The aim is to find the pressure at which AlGa2AsP2 (P3m1) has a lattice parameter c of 9.46 Å, to within 0.01 Å. The runs use PET-OMat-S in UPET. Calculations can be done at 0, 2, 4 and 6 GPa and at no other setting.

The search begins at 4 GPa, with a result of 9.52 Å.

We are too high at the moment. Since pressure usually shortens the lattice parameters, 6 GPa is the sensible next step. It comes out at 9.45 Å.

This meets the target, and we stop.

By interpolation between the runs, the exact target of 9.46 Å would lie at about 5.71 GPa.